Which strain along [010] under uniaxial stress gives TiO2 (Pnma) the band gap we want?

For TiO2 (Pnma), the aim is a band gap of 3.023 eV, within 0.009 eV. The question is what strain along [010] under uniaxial stress gets there, and r2SCAN calculations in the unnamed code answer it. Not every setting is open to calculation. Runs can be carried out at -1.5, 0, +1.5 and +3 % only.

To begin with, a calculation at 0 % yields 2.954 eV. This lies below the target. A second run at +1.5 % is needed to find the direction, and it gives 2.891 eV. The last two points, joined by a straight line, suggest about -1.6 %. Taking the nearest setting, -1.5 %, the result is 3.019 eV. Close enough: the search is complete.